## Finding the biaxial strain in the (100) plane that gives NbO2 (C2/m) a chosen density

What biaxial strain in the (100) plane brings the density of NbO2 (C2/m) to 5.115 g/cm³? We accept anything within 0.009 g/cm³ and find it with r2SCAN calculations in VASP. Keep in mind that runs are possible only at -1.2, 0, +1.2 and +2.4 %, and at no other setting.

First we try +2.4 %. The result is 4.995 g/cm³. The result is too low. It helps to recall that stretching a crystal usually lowers its density. Following that, we try 0 %, which gives 5.112 g/cm³. Close enough, so no further runs are needed.